Setting the mean nearest-neighbour distance of LaPd2As2 (I4/mmm) by varying the biaxial strain in the (001) plane

We look for the biaxial strain in the (001) plane that brings the mean nearest-neighbour distance of LaPd2As2 (I4/mmm) to 2.6910 Å, allowing a tolerance of 0.0005 Å. The calculations use r2SCAN in VASP. Calculations are available only at 0, +1.5, +3 and +4.5 %, so the answer has to be one of these settings.

The first run, at +1.5 %, gives 2.6974 Å. Because stretching a crystal usually moves its atoms apart and the current value is too high, the search moves to 0 %. The result there is 2.6908 Å. Since this is within the tolerance of the target value, the search is complete after two runs. If we interpolate between the runs, we find that precisely 2.6910 Å corresponds to about +0.05 %.